The aim is to find the biaxial strain in the (0001) plane at which the minimum direct gap of AlGa7N8 (P3m1) reaches 3.49 eV, within 0.02 eV. Calculations with HSE06@PBE in GPAW are used. The crystal structures were relaxed beforehand with PBEsol. Runs can be made at -2, -1, 0, +1 and +2 % and at no other settings.

At 0 %, the first run yields 3.38 eV. The result falls short of the target, but one run cannot show the direction. A second run, at -2 %, yields 3.48 eV. This is within tolerance of the target, 3.49 eV, and the search ends after two runs.